This search finds the strain along [100] under uniaxial stress for which Si3Sn (P-4m2) reaches a volume per atom of 23.58 Å³, with a tolerance of 0.02 Å³. Runs use TPSS in VASP 6.6.1. Permitted settings for the runs are -2.4, -1.6, -0.8 and 0 %. Intermediate values are not available.

Run 1 is at 0 %: 23.69 Å³.

The value is too high. Since stretching a crystal usually gives it more volume, the next run uses -1.6 %, which gives 23.47 Å³.

A straight-line estimate gives about -0.80 %. The nearest setting, -0.8 %, yields 23.58 Å³.

The result lies within the tolerance, and no further runs are needed.